Calculations with PBE in CP2K are used to track down the biaxial strain in the (0001) plane at which the band gap of Li2TaNbO6 (R-3) comes to 2.77 eV, allowing a margin of 0.01 eV. Runs are available at -1, 0, +1 and +2 % and at no other settings.

Starting at 0 %, the calculation returns 2.83 eV.

The result lies above the target. To find out which way to go, a second run is made at +2 %, and it gives 2.77 eV. At +2 %, with 2.77 eV, the target is reached after two runs.